The goal: among 11 crystals that contain bismuth, find a band gap of 2.140 eV. Within 0.100 eV is fine. The band gap comes from LAK, run in VASP, candidate by candidate.

The table below shows the formation energy for each candidate. We have these from earlier calculations.

\begin{tabular}{lrr}
\hline
candidate & structure & formation energy (eV/atom) \\
\hline
SnPbBi2Cl2O4 & Amm2 & -1.54 \\
Bi4TeSO4 & Cmmm & -1.01 \\
Ca2BiSbO6 & C2/m & -2.31 \\
NbBiO4 & I4\_1/amd & -2.21 \\
ScBiO3 & R3c & -2.63 \\
SrBi2O6 & P-31m & -1.51 \\
TaRuBi & half-Heusler & 0.01 \\
BaSrScBiO6 & R3 & -2.70 \\
AlGa3Bi2P2 & Amm2 & -0.17 \\
SrBiAsO6 & P312 & -1.73 \\
Ba2BiSbO6 & C2/m & -2.34 \\
\hline
\end{tabular}

Earlier results on crystals that contain bismuth tell us something. Formation energies and band gaps mostly move in opposite directions there. A higher formation energy points to a smaller band gap. That guides the search. Let's begin with NbBiO4. We get 3.397 eV. Above target. Next is SrBi2O6, whose formation energy is higher, at -1.51 eV/atom. We get 1.580 eV. Put a straight line through the last two results. It puts the target at a formation energy of about -1.73 eV/atom. Of those left, SrBiAsO6 comes closest, at -1.73 eV/atom. It gives 2.081 eV. That is close enough to 2.140 eV. We are done after three runs.